The maximum gap near the Fermi level of Ge2Se3S (C2) depends on the share of Se replaced by As. Target: 1.1 eV, tolerance 0.1 eV. Each run is an HSE06@PBE calculation in GPAW 26.7.0. Structures were not relaxed in these runs. They had been relaxed earlier with r2SCAN. The run grid is fixed at 0, 4.17, 8.33 and 16.67 %. Points between these settings cannot be run.

We begin at 0 % and get 2.7 eV. Run one was made at an extreme setting and came out too high. That leaves settings on one side only. 4.17 % is next, with a result of 1.4 eV. The step was too small. Going further, to 8.33 %, gives 1.3 eV. A linear estimate puts the target near 16.7 %. The run at 16.67 %, the nearest available, gives 0.8 eV. The search ends without a match. 8.33 % and 16.67 % are neighbours, and their results bracket 1.1 eV. Both miss the tolerance. The closest is 8.33 % at 1.3 eV. Linear interpolation puts the target near 11.7 %.